## Searching crystals that contain copper for a given mean nearest-neighbour distance

This search runs through 10 crystals that contain copper one by one. It stops at a mean nearest-neighbour distance of 2.243 Å, within 0.030 Å. All calculations use PBE in VASP 6.6.1.

The mean atomic mass of all candidates is already at hand:

```
candidate,mean atomic mass (u)
Co3Ni2Cu3 (P-6m2),60.60
Co4Ni3Cu5 (Pmm2),60.80
CuSnPF (P4/mmm),58.06
Cu2O (Pn-3m),47.70
Li2CuO2 (Immm),21.88
CoCu2Pt (P2/m),95.28
Cu4TeSeS2 (R3m),65.61
CdCu3Se2S2 (P3m1),65.64
CuPb4Se4S4 (R3m),102.81
Al4NiCuPt2 (Amm2),77.54
```

The choice is guided by earlier results for crystals that contain copper. There, a higher mean atomic mass usually means a larger mean nearest-neighbour distance. Candidate one is Cu4TeSeS2. Result: 2.312 Å. The value lies above the target. A candidate with a lower mean atomic mass is needed. Co3Ni2Cu3, at 60.60 u, gives 2.318 Å. Against expectation, Co3Ni2Cu3 moved the result away from the target. The mean atomic mass does not explain everything. To bring the value down, CuSnPF was calculated next, its mean atomic mass being 58.06 u and thus lower. The result was 2.264 Å. This is the crystal that was looked for. The search took three runs.